Task: find which of 13 crystals that contain lithium has a minimum direct gap of 2.50 eV within 0.10 eV, calculating the minimum direct gap with LDA in GPAW 26.7.0 for one candidate at a time. All structures had been relaxed with PBEsol first. Candidates with their known mean atomic mass:

| candidate | mean atomic mass (u) |
|---|---|
| BaLi2MgP2O8 (P-3m1) | 26.10 |
| Li2Se (antifluorite) | 30.95 |
| CsLiNb2O6 (R32) | 42.17 |
| LiAlCd2Te4 (I-42m) | 96.14 |
| Li2AlGaO4 (Pmn2_1) | 21.82 |
| LiClO4 (P4_2/nmc) | 17.73 |
| Li2Ga2TeO3 (C2) | 41.12 |
| RbLiTa2O6 (P4/mmm) | 55.03 |
| LiLaTi2O6 (Amm2) | 33.76 |
| KLiMgTe2 (I-4m2) | 65.11 |
| NaLiAsPN4 (I-4) | 23.98 |
| LiInO2 (R-3m) | 38.44 |
| Li4VInO6 (Cm) | 24.13 |

Earlier results for crystals that contain lithium show that those with a higher mean atomic mass mostly have a smaller minimum direct gap. This guides the choice. LiClO4 comes first and yields 5.42 eV. Above the target, so a higher mean atomic mass is needed: KLiMgTe2, at 65.11 u, gives 2.10 eV. By a straight line through the last two results, the target lies at a mean atomic mass of about 59.40 u, so RbLiTa2O6 (55.03 u) is next: 2.10 eV. Too low. Next is CsLiNb2O6, whose mean atomic mass is lower (42.17 u). Result: 1.48 eV. CsLiNb2O6 contradicts the rule of thumb, moving away from the target. The mean atomic mass is not all that counts, and the search goes on. Since the value is below the target, a crystal with a lower mean atomic mass is chosen next. This is Li4VInO6, at 24.13 u, and it gives 2.56 eV. This crystal is therefore the answer, found after five runs.